This record follows a search for the biaxial strain in the (0001) plane that brings the band gap of MgZnO2 (P3m1) to 3.31 eV, within 0.01 eV. All runs used G0W0@PBE in VASP. The atomic positions and cell shapes were taken from a prior relaxation with PBE. Calculations are available only at the following settings: 0, +1, +2 and +3 %.

We start at 0 %, which gives 3.41 eV. With the first run at the edge of the range and its value too high, there is just one direction left. We continue with +1 % and obtain 3.38 eV. The last two runs, joined by a straight line, point to about +3.3 %. The nearest available setting is +3 %. It gives 3.31 eV. Since this is within the tolerance, the search is complete.